Calculations with mBJ in VASP 6.6.1, one candidate at a time, are used to find which of 12 crystals of space group Cmc2_1 has a band gap of 0.91 eV, allowing 0.20 eV. These calculations started from structures already relaxed with r2SCAN.

Each candidate comes with a known mean atomic mass, collected in the table below.

| candidate | mean atomic mass (u) |
|---|---|
| Hf3N2O3 | 76.44 |
| Zr3N2O3 | 43.71 |
| Ge3N2O3 | 36.74 |
| Cs2Te3 | 129.72 |
| MgZnCdO3 | 41.68 |
| In3As2P | 87.55 |
| Ga3AsN2 | 52.02 |
| ScTaO4 | 48.32 |
| TaAlO4 | 45.32 |
| Li2GeO3 | 22.42 |
| Zn3SO2 | 43.37 |
| Zn3Te2S | 80.57 |

The choice is guided by a trend seen in earlier results for crystals of space group Cmc2_1: those with a higher mean atomic mass mostly have a smaller band gap.

For ScTaO4, the first crystal tried, the result is 4.84 eV. The value lies above the target. A higher mean atomic mass is needed, and Cs2Te3, with 129.72 u, gives 0.95 eV. This result is close enough to the target of 0.91 eV, which makes this crystal the one sought.